My question here is simple: what thickness of a film with (110) faces brings the mean nearest-neighbour distance of AlAs (zinc blende) to 2.413 Å, give or take 0.003 Å? To find out, I ran PBE calculations in VASP 6.6.1. I could only run the calculations at 4.1, 8.1, 12.2 and 16.2 Å, so the answer has to come from those settings.

I started at 12.2 Å and got 2.464 Å.

Since the value is too high and one run cannot show the direction, I added a run at 4.1 Å. It gives 2.414 Å.

Since this is within the tolerance, there was no need for another run.